In this example, runs with r2SCAN in VASP are made at different settings of biaxial strain in the (001) plane until the mean nearest-neighbour distance of FeSi (P2_13) lies within 0.001 Å of 2.269 Å. The setting can take only the values -0.8, 0, +0.8 and +1.6 %, and each run uses one of these.

At +0.8 %, the starting point, the result is 2.263 Å. Result so far: too low. Physical basis for the next step: stretching a crystal usually moves its atoms apart. Next setting: +1.6 %, giving 2.269 Å. This meets the target of 2.269 Å within the tolerance. The search is complete.